### Matching a target band gap in Li3Sb (Fm-3m) by varying the shear strain between [001] and [110]

The band gap of Li3Sb (Fm-3m) is to be brought to 0.99 eV, within 0.01 eV. The required shear strain between [001] and [110] is found by runs with r2SCAN, done in GPAW 26.7.0. No settings other than 0, +1.8, +3.6 and +5.4 % can be used for the runs.

First, +5.4 % is tried. It gives 0.94 eV. Too low a value was returned by the first run. That run had been made at an extreme setting. For this reason the remaining candidates all lie on one side, and +1.8 % is taken next. The result is 1.05 eV. A straight line through the last two runs reaches the target at about +3.8 %. The nearest available setting is +3.6 %. It gives 1.00 eV. The result is close enough to 0.99 eV, and the search is complete.